The goal is a maximum zone-centre phonon frequency without LO shift of 398 cm⁻¹, within 10 cm⁻¹. There are 11 crystals of space group P3m1 to choose from, and each is calculated with r2SCAN in the unnamed code only when needed.

The table below lists the bulk modulus of every candidate, taken from earlier calculations.

| candidate | bulk modulus (GPa) |
|---|---|
| TiAl2Mo3C2 | 190.0 |
| MgZn2Te3 | 44.7 |
| ZnCdO2 | 120.1 |
| TiAl2Pt | 136.2 |
| MgZn3O4 | 143.2 |
| Hf3Al2WC2 | 162.3 |
| YScGaN3 | 196.9 |
| AlCuAg2 | 113.1 |
| HfNbSi | 130.2 |
| GaCuAg | 105.5 |
| HfTi3Al2C2 | 144.0 |

To pick the next candidate, we use a trend seen in earlier results for crystals of space group P3m1: a higher bulk modulus mostly comes with a higher maximum zone-centre phonon frequency without LO shift.

As a first candidate, TiAl2Mo3C2 gives 675 cm⁻¹. Since the result is too high, we pick a crystal with a lower bulk modulus, namely ZnCdO2 (120.1 GPa), and get 566 cm⁻¹. With the value above the target, GaCuAg is chosen for its lower bulk modulus of 105.5 GPa. It yields 203 cm⁻¹. The last two results, joined by a straight line, point to a bulk modulus of about 113.3 GPa. Of those left, AlCuAg2 with 113.1 GPa is nearest. It yields 300 cm⁻¹. Here the search comes to an end without finding a suitable crystal. Based on the results and on the rule used to choose candidates, a bulk modulus between 113.1 GPa and 120.1 GPa would be needed, but none of the untried candidates has one. For reference, the closest result was for AlCuAg2, at 300 cm⁻¹.